For LiTaO3 (R3c), the biaxial strain in the (0001) plane is varied until the volume per atom equals 10.33 Å³ within 0.01 Å³. All runs use PET-MAD-S 1.6 in UPET 0.3.1. The available settings are limited to -1, -0.5, 0, +0.5 and +1 %.

First, 0 % is tried, giving 10.47 Å³. So far the result is too high. It is known that stretching a crystal usually gives it more volume. The next setting was therefore −1 %, which gave 10.33 Å³. With this, the target of 10.33 Å³ is matched within the tolerance. The search ends here.